# Solution: choosing the biaxial strain in the (001) plane that gives HfN (rock salt) its wanted electron mean free path at 300 K

The task is to find the biaxial strain in the (001) plane at which HfN (rock salt) has an electron mean free path at 300 K of 5.61 nm, within 0.07 nm. The runs use PBEsol in the unnamed plane-wave code. Results can be obtained for 0, +1, +2 and +3 %, and for no other settings.

Run one is made at 0 % and gives 6.03 nm. At the outermost setting the value was already too high. The remaining settings therefore all lie on one side, and +1 % comes next, giving 5.63 nm. This is within the tolerance, so the search ends here.